This section looks for the share of S replaced by Te at which the density of Zn2SeS (P-4m2) comes to 5.56 g/cm³ (to within 0.04 g/cm³). The calculations use PET-OMAD-S+D3(BJ) in UPET 0.3.1. Only the settings 0, 33.3, 66.7 and 100 % are available for calculation.

A first calculation at 100 % yields 5.77 g/cm³.

With the first setting already at the limit of the range and its result too high, every remaining candidate lies on one side. Next in line is 33.3 %, with a result of 5.31 g/cm³.

Drawing a straight line through the last two results, we expect the target at about 70 %. The nearest setting we can use is 66.7 %. It gives 5.57 g/cm³.

Since this is close enough to 5.56 g/cm³, the search ends at this point.